Locating a prescribed bulk modulus within crystals of space group P-3m1

The task is to find a crystal with a bulk modulus of 154.7 GPa, within 6.0 GPa, among 10 crystals of space group P-3m1. Each candidate is calculated separately with PBEsol in Quantum ESPRESSO. For each candidate, the mean nearest-neighbour distance is already known from previous calculations. The table below shows these values.

```
candidate  mean nearest-neighbour distance (Å)
Y2InN3                                   2.383
Ba3SeS2                                  3.195
Hf2TiN3                                  2.192
Sc3Rh2Ru                                 2.741
BaCa2F6                                  2.354
CsKBr2                                   3.376
CsRbI2                                   3.703
Y3Cu2Au                                  2.942
La2Se3                                   2.971
Y3InAg2                                  3.075
```

Among crystals of space group P-3m1, a larger mean nearest-neighbour distance has in earlier results mostly gone together with a lower bulk modulus. The search draws on this tendency.

The search starts with Y3InAg2. The result is 71.4 GPa. The result falls short of the target. We therefore turn to Y2InN3, whose mean nearest-neighbour distance of 2.383 Å is smaller. Its value is 172.2 GPa. The next candidate, Sc3Rh2Ru, has a larger mean nearest-neighbour distance of 2.741 Å, since the last result was too high. It gives 156.4 GPa. With this result the target is met within the tolerance. This crystal is the answer, and the search took three runs.